Candidates are taken from 11 crystals of two elements and calculated one by one with PySCF 2.15.1 at the PBE+D3 level, until one has a minimum direct gap within 0.2 eV of 3.4 eV. All structures had been relaxed beforehand using PBEsol. The candidates and their known mean atomic mass:

```
candidate    structure  mean atomic mass (u)
LiCl         rock salt                    21
ZnS           wurtzite                    49
SiSn          P6_3/mmc                    73
LiI          rock salt                    67
BaH2              Pnma                    46
Sn3N4             P31c                    59
BaH2          fluorite                    46
BP         zinc blende                    21
Sn3N4            I-43d                    59
CdS           wurtzite                    72
SiO2            P3_221                    20
```

Among crystals of two elements, a higher mean atomic mass has mostly gone with a smaller minimum direct gap in earlier results, and the search uses this.

The first candidate is BaH2 (fluorite). Its minimum direct gap is 2.0 eV.

Since the value is below the target, BP is chosen for its lower mean atomic mass (21 u). Result: 3.5 eV.

This crystal fits the search, which ends after two runs.